This memo describes a search for the share of Br replaced by Cl at which CsPbBr3 (cubic perovskite) has a band gap of 1.75 eV, within 0.02 eV. Each run is a calculation with PBEsol in GPAW 26.7.0. Only the settings 0, 33.3, 50, 83.3 and 100 % can be used for the calculations.

Starting at 33.3 %, the calculation gives 1.40 eV. The result is too low. To see which way to move, a second run is made at 0 %, giving 1.36 eV. The result moved away from the target. The next run therefore goes to the other side, at 50 %, and gives 1.42 eV. The value approached the target without reaching it, so the next run moves on to 100 %. It gives 1.74 eV. The value falls within the tolerance of the target, which completes the search in four runs.